Which of 11 crystals that contain lead has a band gap of 0.74 eV, within 0.03 eV? The band gap is calculated with r2SCAN in VASP, one candidate at a time.

For each candidate, the mean nearest-neighbour distance from earlier calculations is as follows.

| candidate | structure | mean nearest-neighbour distance (Å) |
|---|---|---|
| Ca3Pb | Cu3Au type | 3.5685 |
| Ge4SnPb | P3m1 | 2.5718 |
| Ba3PbO4 | Amm2 | 2.5184 |
| SiPbC2 | P6_3mc | 1.9722 |
| HgPbS2 | P-4m2 | 2.6539 |
| GePb4C | P3m1 | 2.6228 |
| WPb3O6 | Fm-3m | 2.1913 |
| Rb2PbPBr | Cmmm | 3.0436 |
| Cd2PbSe3 | P-3m1 | 2.8914 |
| Sn2Pb3Se3S2 | Cm | 2.8473 |
| Pb4TeSe2S | I4/mmm | 3.0367 |

Earlier results for crystals that contain lead show that a larger mean nearest-neighbour distance mostly goes with a smaller band gap. This guides the choice among the candidates.

Ca3Pb comes first and gives 0.00 eV.

Since the value is too low, the search moves to a smaller mean nearest-neighbour distance: Pb4TeSe2S (3.0367 Å), giving 0.48 eV.

A straight line through the last two results puts the target at a mean nearest-neighbour distance of about 2.7486 Å. Of those left, HgPbS2 comes nearest (2.6539 Å) and gives 0.73 eV.

The value falls inside the tolerance, so the search stops with this crystal.